This search determined the biaxial strain in the (0001) plane at which the Fermi velocity of TaNbN2 (P-6m2) equalled 4.2 ×10⁵ m/s within 0.1 ×10⁵ m/s, using revPBE in PySCF. The crystal structures had been relaxed beforehand with PBE. The runs were restricted to the following settings: -2, -1, 0, +1 and +2 %.

The first run, at +1 %, gave 4.5 ×10⁵ m/s. Because the value was too high and the direction of change was not yet known, +2 % was tried next, with a result of 4.7 ×10⁵ m/s. Since the value had moved away from the target, 0 %, on the other side, was tried next and gave 4.4 ×10⁵ m/s. From the last two runs, a linear estimate placed the target at roughly −1.3 %. The nearest setting available was −1 %, which gave 4.2 ×10⁵ m/s. This was within the tolerance, and the search ended.